Among 10 crystals with the Heusler structure, I look for one with a minimum optical phonon frequency of 139.9 cm⁻¹, allowing 5.0 cm⁻¹ either way. Each candidate is calculated separately with r2SCAN in the unnamed plane-wave code. Earlier calculations give the mean nearest-neighbour distance of each candidate, listed in the table below.

| candidate | mean nearest-neighbour distance (Å) |
|---|---|
| Zn2AgAu | 2.720 |
| VAlCo2 | 2.477 |
| LiCo2Sn | 2.545 |
| TiHgPt2 | 2.782 |
| Ti2CrPt | 2.659 |
| TaWMo2 | 2.759 |
| ZnCd2Ag | 2.873 |
| TaAl2Ni | 2.654 |
| Al2CoAg | 2.604 |
| AlCu2Au | 2.611 |

I choose the next candidate using a trend from earlier results: in crystals with the Heusler structure, a larger mean nearest-neighbour distance mostly comes with a lower minimum optical phonon frequency.

For Ti2CrPt, the first crystal I calculate, the result is 205.9 cm⁻¹.

That is too high, so I turn to a crystal with a larger mean nearest-neighbour distance: TaWMo2, whose mean nearest-neighbour distance is 2.759 Å. It gives 165.7 cm⁻¹.

A straight line through the last two results puts the target at a mean nearest-neighbour distance of about 2.823 Å. Of the crystals left, TiHgPt2 comes nearest, with 2.782 Å, and it gives 70.4 cm⁻¹.

My three runs did not turn up the crystal I was after. Judging by the results and by the rule that steered the search, its mean nearest-neighbour distance ought to lie between 2.759 Å and 2.782 Å. I have no untried candidate there, so I stop. The best I found was TaWMo2, at 165.7 cm⁻¹.